At what biaxial strain in the plane normal to [001] does the volume per atom of Al (fcc) come to 15.86 Å³, within 0.01 Å³? To answer this, we ran calculations with r2SCAN in the unnamed plane-wave code at a sequence of settings. The set of settings we were able to run comprises -1.92, -0.77, -0.47, -0.27, 0, +0.32, +0.94 and +2.92 % and nothing else.

The search opened with a run at -0.77 %, which gave 15.79 Å³. Since stretching a crystal usually gives it more volume, and the value found so far was too low, the search shifted to -0.27 %, where the result was 15.89 Å³. Drawing a straight line through the two most recent results puts the target near -0.42 %. We therefore chose -0.47 %, which is as close as the settings allow, and found 15.86 Å³. The result matches the target of 15.86 Å³ within the tolerance, and with three runs made the search was finished.